The mean nearest-neighbour distance of Al2Ni2CuRu (P-4m2) depends on the pressure. The setting at which it reaches 2.3034 Å, within 0.0040 Å, is located here by calculations with PBEsol in GPAW 26.7.0. It should be understood that results can be obtained solely at 0, 5, 10 and 20 GPa.

The first run, at 5 GPa, gives 2.3659 Å.

The next run uses 20 GPa and gives 2.3038 Å. This setting was chosen because the value so far was too high, and pressure usually brings the atoms closer together. The deviation from the target is within the tolerance, and the search ends here.